Objective: the pressure at which AlIn2AsP2 (P3m1) has a minimum direct gap of 1.70 eV, to within 0.01 eV. Method: HSE06@PBE as implemented in GPAW 26.7.0. All structures had been relaxed with PBE prior to these calculations. Calculations are available only at the following settings: 0, 0.5, 1 and 2 GPa.

The first setting, 0 GPa, yields 1.51 eV.

With the first result, obtained at the end of the range, lying below the target, the remaining candidates all lie on one side. 1 GPa follows and yields 1.61 eV.

A straight line through the last two runs reaches the target at about 1.90 GPa. The nearest available setting, 2 GPa, gives 1.71 eV.

The target of 1.70 eV is thus reached within tolerance after three runs.